I looked for the biaxial strain in the (010) plane that brings the band gap of Al4SbAs3 (Cm) to 0.764 eV, within 0.010 eV, using PBEsol in CP2K. The crystal structures were relaxed beforehand with a different method, PBE. We can only run at -0.5, 0, +0.5 and +1 %, which means the closest match among those is the best we can report.

Starting at 0 %, the result is 0.911 eV. The value is above the target, but a single run doesn't show the direction. A second run at -0.5 % gives 0.975 eV. The linear estimate from the last two runs is about +1.15 %. I used the nearest available setting, +1 %, and got 0.770 eV. That sits within the tolerance of the target, so no further runs are needed. Total: three runs.